The aim was to find, among 13 films that contain gallium, a crystal with an electron affinity of 3.846 eV within 0.060 eV. Calculations used LDA in CP2K 2026.2, one candidate after another. All structures were first relaxed with PBEsol.

Earlier calculations give the band gap of every candidate. These values are listed below.

```
candidate,crystal structure,film,band gap (eV)
GaAlN2(100),Pmn2_1,6.3 Å,2.3
ScAlGaN3(110),I4mm,4.3 Å,1.3
GaAl3N4(010),Cm,4.7 Å,1.8
AlGaPN(11-20),P3m1,7.0 Å,1.2
GaBSbN(11-20),R3m,3.5 Å,1.5
GaInP2(100),Pmn2_1,4.0 Å,1.9
ScGaO3(100),C2/m,18.8 Å,3.4
VGaC2(11-20),R3m,9.9 Å,0.5
GaInTeS(100),Pmn2_1,8.2 Å,0.4
AlGa2In2As5(11-20),R3m,6.2 Å,0.3
AlGa2As2P(11-20),P3m1,7.9 Å,1.0
GaP(110),zinc blende,9.6 Å,0.8
Al2Ga2InAs5(11-20),R3m,4.1 Å,1.7
```

Among films that contain gallium, a larger band gap mostly goes with a smaller electron affinity, according to earlier results. This trend guided the search. AlGa2In2As5(11-20) was calculated first. It gives 4.833 eV. The result exceeds the target. GaInP2(100), with its larger band gap of 1.9 eV, gives 3.970 eV. A straight line through the last two results puts the target at a band gap of about 2.1 eV. Of the remaining candidates, GaAlN2(100) comes nearest (2.3 eV). It gives 3.844 eV. This is the crystal that was sought.